The aim here is to find the biaxial strain in the (001) plane at which ZnSn2O3 (C2/m) has a volume per atom of 16.789 Å³, give or take 0.060 Å³. Each run uses PBEsol in VASP. For this, the options are 0, +1, +2 and +3 %, with nothing outside that list.

First up is 0 %, giving 16.009 Å³.

+1 % comes next, because the value is too low and stretching a crystal usually gives it more volume. This run gives 16.305 Å³.

The last two runs, joined by a straight line, suggest about +2.6 %. At +3 %, the nearest setting on offer, the result is 16.931 Å³.

Since the target falls between the results at +1 % and +3 %, we try +2 %, which lies in between. The result is 16.612 Å³.

No setting hits the target. +2 % and +3 % are neighbouring settings whose results bracket 16.789 Å³, but neither is within tolerance. The closer one is +3 %, at 16.931 Å³, and a straight line between the two results crosses 16.789 Å³ at about +2.6 %.